This brief searches 10 crystals of space group P-4m2 for one whose mean nearest-neighbour distance is 2.434 Å, to within 0.030 Å. Each candidate is calculated in turn with r2SCAN, using VASP 6.6.1. The table below lists the mean atomic mass of each candidate, which is already known.

| candidate | mean atomic mass (u) |
|---|---|
| Ga4Sb3P | 84 |
| AlIn3P4 | 62 |
| Ge6SnPb5 | 133 |
| B2AsN | 28 |
| Mg2Fe3Co3C2 | 42 |
| Ca3Hf3Ge2C2 | 82 |
| B2SbN | 39 |
| AlGa2InP4 | 51 |
| B2PN | 17 |
| SiPb2C | 114 |

Earlier results indicate that, for crystals of space group P-4m2, the mean nearest-neighbour distance is mostly larger where the mean atomic mass is higher. The choice of candidates follows this pattern.

First in line is B2AsN, with a calculated value of 1.783 Å. The value falls short of the target, so the next choice is Ga4Sb3P, whose mean atomic mass is higher at 84 u. Its result is 2.565 Å. Next comes Ca3Hf3Ge2C2, whose mean atomic mass of 82 u is closest to the linear estimate of 75 u. Its result is 2.451 Å. That matches the target of 2.434 Å, so this is the crystal that was sought.